The task is to find the biaxial strain in its plane that brings the film height of WMoO6 (single layer) to 6.47 Å within 0.01 Å. I use PBEsol in VASP for each run. For the calculations, I am limited to -2, -1, 0, +1 and +2 %.

At 0 % I obtain 6.32 Å. The value is below the target. To learn which direction raises it, I run a second point at +1 % and get 6.26 Å. From the last two points, a straight line gives roughly -2.5 %. The closest setting I can use is -2 %, and it gives 6.47 Å. The result lies within the tolerance, and I end the search.